Volume per atom of crystals that contain strontium: search for a set value

Question: which of the 14 crystals that contain strontium has a volume per atom of 39.14 Å³, within 1.00 Å³? The volume per atom is calculated with PBE in the unnamed code, one candidate at a time. The mean atomic mass of each candidate is already known:

| candidate | mean atomic mass (u) |
|---|---|
| SrO (R3m) | 51.81 |
| Sr3HfNb (Pm-3m) | 106.85 |
| SrRuN2 (P4/mmm) | 54.18 |
| SrOs (P4/mmm) | 138.93 |
| Sr2Br (P4_2/nmc) | 85.05 |
| SrTiO3 (Cm) | 36.70 |
| SrMo2 (Pnnm) | 93.17 |
| Sr3B2 (P6/mmm) | 56.90 |
| SrB2 (Cmmm) | 36.41 |
| SrHfSb2 (P6/mmm) | 127.41 |
| SrSi4 (Cmmm) | 39.99 |
| SrTa (CsCl type) | 134.28 |
| SrMo (P4/mmm) | 91.78 |
| SrCo2 (P6/mmm) | 68.50 |

For crystals that contain strontium, earlier results indicate that mean atomic mass and volume per atom mostly rise together: a higher mean atomic mass usually means a larger volume per atom. The next candidate is picked on this basis.

For SrTiO3, the first candidate, the volume per atom is 12.18 Å³.

Too low. Next candidate, higher in mean atomic mass: SrHfSb2 (127.41 u), with 42.46 Å³.

The last two results, joined by a straight line, place the target near a mean atomic mass of 117.46 u. Sr3HfNb, with 106.85 u, comes nearest and gives 38.48 Å³.

The target is 39.14 Å³, and this crystal meets it. Total: three runs.